The aim is to find the strain along [11-20] under uniaxial stress at which InP (wurtzite) attains a band gap of 0.58 eV (tolerance 0.01 eV). Calculations with PBEsol in the unnamed code are used to answer this. Results can be obtained at -2.4, -1.6, -0.8 and 0 %. Intermediate or additional settings are not available.

A first calculation is made at 0 %, with the result 0.64 eV. An extreme setting was used for the first run, and the resulting value exceeded the target. The remaining settings all lie on one side of it. Of these, −1.6 % came next and gave 0.58 eV. This lies within the tolerance, and the search ends here.